We sought the pressure at which the mean nearest-neighbour distance of CaCO3 (Ama2) reaches 1.4927 Å within 0.0010 Å, using PET-OMat-S calculations in UPET. Calculations are available only at the following settings: 0, 2.5, 5 and 10 GPa.

The search started at 0 GPa with a result of 1.5118 Å. Because pressure usually brings the atoms closer together, a value that is too high indicates on which side the target lies. The next run was therefore made at 5 GPa and yielded 1.5035 Å. Drawing a straight line through the two most recent runs gives an estimate of about 11.5 GPa. The nearest setting available is 10 GPa, which yields 1.4924 Å. The search concludes at 10 GPa, whose value of 1.4924 Å meets the target.